## Selection of a crystal with a target Young's modulus from crystals with the cubic Laves structure

The target is a Young's modulus of 157.5 GPa, within 5.0 GPa, among 9 crystals with the cubic Laves structure. The Young's modulus is obtained for one candidate at a time from PET-OMat-S calculations in UPET.

Earlier calculations provide the volume per atom for each candidate, as given in the following table.

\begin{tabular}{lr}
\hline
candidate & volume per atom (Å³) \\
\hline
CaAl2 & 21.471 \\
KBi2 & 36.818 \\
RbBi2 & 38.008 \\
CsBi2 & 39.628 \\
NaPt2 & 18.148 \\
HfFe2 & 13.962 \\
NaBi2 & 34.662 \\
CaGa2 & 21.265 \\
ScFe2 & 14.020 \\
\hline
\end{tabular}

Among crystals with the cubic Laves structure, a larger volume per atom has mostly gone with a lower Young's modulus in earlier results, and the search makes use of this.

The search begins with KBi2, which gives 31.4 GPa.

Since the value is too low, a candidate with a smaller volume per atom follows, namely ScFe2 with 14.020 Å³. The calculation gives 157.9 GPa.

Having reached the target after two runs, the search ends with this crystal.